Biaxial strain in the (0001) plane required for a target band gap in WMoTe4 (P-6m2)

WMoTe4 (P-6m2): the biaxial strain in the (0001) plane is sought at which the band gap equals 1.06 eV within 0.02 eV. Runs use GLLB-SC in GPAW 26.7.0. The crystal structures were relaxed beforehand with rev-vdW-DF2. Runs are available only at 0, +1.5, +3 and +4.5 %.

Run 1 at +3 % yields 0.74 eV. The result falls short of the target, but one point does not fix the direction. Second run at 0 %: 1.09 eV. Between 0 % and +3 % lies the target. At +1.5 % the value is 1.05 eV. The result lies within tolerance. Total: three runs.